At which biaxial strain in the (010) plane does the volume per atom of AlCo (C2/m) come to 12.447 Å³, within 0.030 Å³? I tried to answer this with PBE calculations in GPAW 26.7.0. Only the following settings could be computed: -2, -1, 0, +1 and +2 %.

My first run, at -2 %, gives 11.839 Å³. So far the value was too low. It is well established that stretching a crystal usually gives it more volume, so the next setting to try was 0 %, and it gave 12.153 Å³. A straight line through the last two runs reaches the target at about +1.9 %. The nearest setting available is +2 %, and it gives 12.456 Å³. This falls within the tolerance, and I stopped there.